For ZnBeSe2 (R3m), the density is to reach 4.81 g/cm³, within 0.01 g/cm³. The biaxial strain in the (0001) plane needed for this is found with PBEsol calculations in GPAW. The available runs are limited to 0, +0.5, +1 and +1.5 %.

At 0 %, the first run gives 4.91 g/cm³. The result so far is too high. Since stretching a crystal usually lowers its density, the next setting is +1 %. It gives 4.84 g/cm³. A straight line through the last two runs reaches the target at about +1.43 %. The nearest setting available is +1.5 %. It gives 4.81 g/cm³. That is within the tolerance, so no further run is needed.